We search 10 crystals of four elements for one with a maximum zone-centre phonon frequency without LO shift of 331 cm⁻¹ to within 20 cm⁻¹. Candidates are calculated one after another using SevenNet-l3i5 in SevenNet.

The following table gives the mean atomic mass, which is known for all candidates.

```
candidate           mean atomic mass (u)
Mg5TeSe2S2 (Imm2)                     47
Ga4Sb2AsP (R3m)                       79
LuAl2GaO6 (R3)                        39
Mn2Ni4HgGe (R-3m)                     77
Al2Ga3As2P3 (Imm2)                    51
YAl2GaO6 (R3)                         31
AlFeBi2O6 (R3)                        60
AlInBiAs (R3m)                       106
MnCoNi3Pt3 (P-4m2)                   109
Al2GaInO6 (P-3m1)                     33
```

The choice of the next candidate follows a tendency seen in earlier results for crystals of four elements, where a higher mean atomic mass mostly goes with a lower maximum zone-centre phonon frequency without LO shift.

The search begins with MnCoNi3Pt3. Its maximum zone-centre phonon frequency without LO shift is 254 cm⁻¹. Since the result is too low, the next candidate should have a lower mean atomic mass. We choose Ga4Sb2AsP, with 79 u, and obtain 333 cm⁻¹. This value agrees with the target of 331 cm⁻¹ within the tolerance, so this crystal is the one looked for.